We have 13 films with (11-20) faces that contain tin and want one whose electron affinity is 3.29 eV, give or take 0.08 eV. The electron affinity is calculated with HSE06@PBE in GPAW, one candidate at a time. Before these calculations, we relaxed all structures with PBE. Here is the band gap of every candidate, as found in earlier calculations.

```
candidate          crystal structure             film  band gap (eV)
GeSnTeSe(11-20)                  R3m            8.5 Å          1.157
CdMoSnO6(11-20)                 P312           10.7 Å          3.775
SnPbSeS(11-20)                   R3m            8.5 Å          1.483
SiSnC2(11-20)                   P3m1            8.4 Å          1.012
SnPbO2(11-20)                    R3m            3.8 Å          2.968
Si5Sn(11-20)                    P3m1  8.0 Å, H-capped          1.796
GeSnTeS(11-20)                   R3m            6.3 Å          1.011
Ge2SnTe2Se(11-20)               P3m1            6.3 Å          0.996
SnPbTeS(11-20)                   R3m            4.4 Å          1.763
SrSnSe2(11-20)                  R-3m            8.8 Å          2.118
Si3Sn(11-20)                     R3m  4.1 Å, H-capped          2.693
SnPbTeSe(11-20)                  R3m            6.7 Å          0.835
GeSnSe2(11-20)                   R3m            8.2 Å          1.349
```

For films with (11-20) faces that contain tin, past results suggest that a smaller electron affinity usually comes with a larger band gap. We pick candidates with that in mind.

First up is SiSnC2(11-20), with an electron affinity of 4.29 eV.

The value is too high, so we went for SrSnSe2(11-20), which has a larger band gap of 2.118 eV. It gives 2.34 eV.

Going by a linear estimate from the last two results, the target lies at a band gap of about 1.579 eV. The best match left is SnPbSeS(11-20) at 1.483 eV, giving 3.40 eV.

The result is above the target, so the next pick has a larger band gap. That is SnPbTeS(11-20), with 1.763 eV, and it gives 3.31 eV.

So this is the crystal we were looking for, and the search ends after four runs.